Screening crystals of space group R-3 for a target formation energy

The goal was to identify which of 9 crystals of space group R-3 has a formation energy of −0.4603 eV/atom to within 0.0900 eV/atom. For this purpose, the formation energy was calculated with PBEsol in GPAW, one candidate after another. For each candidate, the mean nearest-neighbour distance obtained in earlier calculations is given in the table below.

```
candidate  mean nearest-neighbour distance (Å)
CaMnC2O6                                 1.487
TiZnO3                                   1.904
Ti3SnO8                                  1.980
Y2TeO6                                   1.973
Mo6SbTe8                                 2.708
Ba2TaBiO6                                2.171
PdPt3Se8                                 2.532
TiSn3O8                                  2.015
Cr2Se3                                   2.484
```

Earlier results for crystals of space group R-3 link a larger mean nearest-neighbour distance to a higher formation energy in most cases, and this tendency served as a guide in choosing among them. The first candidate, Mo6SbTe8, gives a formation energy of −0.1883 eV/atom. As the value lies above the target, the search continued with PdPt3Se8, which has a smaller mean nearest-neighbour distance of 2.532 Å and gives −0.2544 eV/atom. A straight line through the last two results puts the target at a mean nearest-neighbour distance of about 1.984 Å. Of the candidates left, Ti3SnO8 comes nearest, with 1.980 Å. It gives −2.5875 eV/atom. Going by a linear estimate through the last two results, the target lies at a mean nearest-neighbour distance near 2.483 Å. Among the remaining crystals, Cr2Se3 is closest with 2.484 Å, and it gives −0.5037 eV/atom. With agreement within the tolerance, this crystal is the one sought, found after four runs.